## Determination of the biaxial strain in the (110) plane yielding a specified density for InAs (zinc blende)

A density of 5.25 g/cm³, within 0.01 g/cm³, was sought for InAs (zinc blende) by varying the biaxial strain in the (110) plane. All runs were performed with PBE in GPAW 26.7.0. Only the values 0, +0.75, +1.5 and +2.25 % can be sampled in the calculations.

The first run, at +2.25 %, gave 5.20 g/cm³. The result up to this point was too low. This, together with the fact that stretching a crystal usually lowers its density, led to +1.5 % being calculated next, and 5.25 g/cm³ was obtained. This lies within the tolerance, and the search was ended after two runs.